Calculations with MACE-MPA-0, run in MACE 0.3.16, are used here to find the share of N replaced by C that brings the distance to the site's neighbours of TiNb3N4 (Imm2) to 2.2154 Å within 0.0003 Å. Not every setting is open to calculation. Runs can be carried out at 0, 5, 12.5 and 25 % only.

Starting at 5 %, the calculation gives 2.2148 Å. This lies below the target. A second run at 25 % is needed to find the direction, and it gives 2.2224 Å. One result at 5 % is on one side of the target, one at 25 % on the other. A run at 12.5 % in between gives 2.2156 Å. Close enough: the search is complete. Strictly, interpolation between the runs suggests 2.2154 Å is hit at about 10.62 %.

Here are all of those runs side by side, in the order in which they were carried out.

\begin{tabular}{lr}
\hline
share replaced (\%) & mean distance to neighbours (Å) \\
\hline
5 & 2.2148 \\
25 & 2.2224 \\
12.5 & 2.2156 \\
\hline
\end{tabular}